**Search for a chosen transverse speed of sound among crystals that contain niobium**

Which of 13 crystals that contain niobium has a transverse speed of sound of 3.995 km/s, within 0.090 km/s? The transverse speed of sound is calculated for one candidate at a time, with SevenNet-l3i5 in SevenNet.

Each candidate's mean atomic mass is known beforehand, as listed below.

```
candidate   structure  mean atomic mass (u)
TaNb2CO2           Cm                  68.5
TaNb2CN2           Cm                  67.8
Ba2NbInO6      P4/mmm                  57.8
Rb8NbGaO8        C2/m                  54.1
LaYNb2O8           P2                  45.1
NbReP            Pnma                 103.4
TiNb2N3         P-3m1                  45.9
Zr2NbSiO8        Cmmm                  36.0
Ti2NbCN2         P3m1                  38.1
NbCrSi3C5        P3m1                  28.9
Zr3NbO8          Pmmm                  41.2
Hf2TaNb2C5        R3m                  78.4
HfNbN2          P-6m2                  74.9
```

Earlier results for crystals that contain niobium show that those with a higher mean atomic mass mostly have a lower transverse speed of sound. This trend guided the choice of candidates.

The first candidate is HfNbN2. Its transverse speed of sound is 3.463 km/s. This is too low. A crystal with a lower mean atomic mass is next. This is TaNb2CN2, with a mean atomic mass of 67.8 u. It gives 3.967 km/s. This is the crystal that was looked for. No further crystals were checked.